Question: which biaxial strain in the (0001) plane brings the mean nearest-neighbour distance of NbV2N3 (P-6) to 1.9865 Å, within 0.0010 Å? We use r2SCAN calculations in VASP to find out. Pick the setting from this list: 0, +0.75, +1.5 and +2.25 %. Other values cannot be run.

First we calculate at +0.75 %. This gives 1.9674 Å.

So far the result is too low. We use a known fact here: stretching a crystal usually moves its atoms apart. This points to +1.5 %, which gives 1.9769 Å.

A straight line through the last two points crosses the target near +2.26 %. The closest setting we can run is +2.25 %. It gives 1.9867 Å.

This lies within the tolerance. The search took three runs.